Among 10 crystals that contain indium, one with a band gap of 1.770 eV (tolerance 0.070 eV) is wanted. Candidates are calculated singly with r2SCAN in GPAW 26.7.0. Structures come from an earlier relaxation with PBE.

The mean atomic mass of each candidate is already known:

| candidate | mean atomic mass (u) |
|---|---|
| AlGa2In3As4P2 (C222) | 72.71 |
| Al2GaIn3As4P2 (C2) | 69.15 |
| Al2GaInP4 (P-42m) | 45.30 |
| GaInAsP (P3m1) | 72.61 |
| Al3InN4 (P3m1) | 31.47 |
| AlInAsP (R3m) | 61.92 |
| ScAlIn2O6 (R3) | 39.76 |
| Al2GaInSb4 (Pm) | 90.69 |
| GaInBiAs (R3m) | 117.11 |
| Al3Ga3In2N8 (Pm) | 39.49 |

The choice of candidate follows a trend seen in earlier results for crystals that contain indium: a higher mean atomic mass mostly comes with a smaller band gap.

1. The search begins with GaInBiAs, whose band gap is 0.000 eV.
2. The value falls short. AlInAsP, with a lower mean atomic mass of 61.92 u, is tried next and gives 1.125 eV.
3. Since the value is too low, we choose Al2GaInP4, whose mean atomic mass is lower at 45.30 u. The result is 1.815 eV.

It is the crystal that was looked for, found after three runs.